# Selection by elastic constant C11 within a set of crystals of space group R-3

Which of the 10 crystals of space group R-3 has an elastic constant C11 of 433.88 GPa, within 10.00 GPa? To answer this, candidates were calculated one after another with PET-OMAD-S in UPET. Values of mean nearest-neighbour distance for each candidate, taken from earlier calculations, are listed below.

```
candidate,mean nearest-neighbour distance (Å)
In6MoO12,2.02
MgNiO3,1.89
MgGeO3,1.90
MgSiO3,1.82
MgSiS3,2.34
La2WS6,2.48
TaNbAl10,2.75
MgSiSe3,2.49
LiBi6Se8,2.85
La2ZnNiSe6,2.55
```

Among crystals of space group R-3, earlier results show that a larger mean nearest-neighbour distance generally goes with a lower elastic constant C11. This trend guided the choice of candidates.

For the first candidate, LiBi6Se8, the calculation gave 54.44 GPa.

The result lies below the target. The next candidate, MgSiO3, has a smaller mean nearest-neighbour distance (1.82 Å) and gave 427.22 GPa.

The target is met by MgSiO3, with a value of 427.22 GPa, after two runs.